Among 8 crystals of space group I-42m that contain tellurium, we searched for one with an effective hole mass of 0.18 mₑ to within 0.03 mₑ. Each candidate was calculated in turn with PBEsol as implemented in VASP.

For each candidate, the minimum direct gap has been calculated previously. The values are collected below.

| candidate | minimum direct gap (eV) |
|---|---|
| NaAlCd2Te4 | 1.15 |
| AlCd2AgTe4 | 0.86 |
| AlCd2AuTe4 | 0.39 |
| MgZn3Te4 | 1.41 |
| Ca2AlAgTe4 | 1.73 |
| Cs2HgSnTe4 | 1.06 |
| Mg2AlCuTe4 | 1.43 |
| Ca2GaCuTe4 | 0.83 |

For crystals of space group I-42m that contain tellurium, earlier results indicate that the effective hole mass is mostly larger where the minimum direct gap is larger. The choice of candidates follows this trend.

1. For the first candidate, Ca2AlAgTe4, the effective hole mass came out as 2.29 mₑ.
2. To lower the result, the next candidate needed a smaller minimum direct gap. Ca2GaCuTe4, with 0.83 eV, gave 1.00 mₑ.
3. The last result exceeded the target. We therefore moved to a smaller minimum direct gap and calculated AlCd2AuTe4 (0.39 eV), obtaining 0.12 mₑ.

After three runs, no candidate met the search criterion. The values obtained, together with the selection rule, place the minimum direct gap of the sought crystal between 0.39 eV and 0.83 eV. No remaining untested crystal has a minimum direct gap in that range. The nearest value, 0.12 mₑ, was obtained for AlCd2AuTe4.